The target is an in-plane stress of -3.4 GPa for Ba2TiSnO6 (Amm2). A deviation of up to 0.3 GPa is acceptable. We change the biaxial strain in the (001) plane and calculate with PBEsol in VASP. Keep in mind that only a few settings are available. They are -1, -0.5, +0.5 and +1 %.

First we try +0.5 %. We obtain 1.6 GPa. The current value is too high. Here the physics helps, since more stretching needs more tensile stress. The next setting is therefore -0.5 %. It gives -1.7 GPa. Let us use a straight line through the last two results. It suggests about -1.02 %. The closest setting we can run is -1 %. The result there is -3.4 GPa. This value lies within the tolerance. The search ends after three runs.